Calculations with PET-OMat-S in UPET 0.3.1 locate the biaxial strain in the (001) plane at which the volume per atom of Y6ScInN8 (P2/m) comes to 14.01 Å³, accepting a deviation of 0.02 Å³. We compute this quantity only at -0.5, 0, +0.5 and +1 %.

The first run, at 0 %, gives 14.11 Å³.
Because stretching a crystal usually gives it more volume and the present value is too high, we choose −0.5 % as the next setting. It gives 14.01 Å³.
With this value inside the tolerance around the target of 14.01 Å³, the search concludes.